Which share of V replaced by Cr brings the formation energy of TaVC2 (P-6) to 0.0229 eV/atom? We accept results within 0.0080 eV/atom. Each run is done with SIESTA at the revPBE level. The list of possible settings is fixed: 0, 33.3, 66.7 and 100 %. Runs at other settings are not possible.

The first run, at 33.3 %, gives -0.0365 eV/atom.

We are below the target. With one point the direction is unclear, so the next run is at 66.7 %. It yields 0.0211 eV/atom.

This matches 0.0229 eV/atom within the tolerance. No further runs are needed.